# Dependence of the minimum direct gap of CdCl2 (R-3m) on the biaxial strain in the (0001) plane

Calculations with LDA, performed in CP2K 2026.2, are used to find the biaxial strain in the (0001) plane at which CdCl2 (R-3m) has a minimum direct gap of 3.452 eV, allowing a deviation of 0.020 eV. Calculations are available only at the settings -1.5, -0.75, 0, +0.75 and +1.5 %.

The first run, at +1.5 %, gives 3.114 eV. The result of the first run, made at an end of the range, is too low. Only settings on one side are left, and 0 % comes next, giving 3.294 eV.

A linear estimate from the last two results places the target near −1.32 %. The closest setting that can be used is −1.5 %, and it yields 3.447 eV. Since this value is within the tolerance of the target value, no further runs are needed.